Setting the volume per atom of Ga3As2P (P3m1) by varying the biaxial strain in the (0001) plane

The question is which biaxial strain in the (0001) plane gives Ga3As2P (P3m1) a volume per atom of 22.48 Å³, with a tolerance of 0.05 Å³. PBE calculations in the unnamed plane-wave code settle it. Only the settings -1.5, -0.75, 0, +0.75 and +1.5 % are available for calculation, and no values in between can be run.

Starting at 0 %, the result is 22.72 Å³. It is known that stretching a crystal usually gives it more volume. Because the current value is too high, the next run used -0.75 % and obtained 22.45 Å³. That result is within the tolerance, and the search stops after two runs.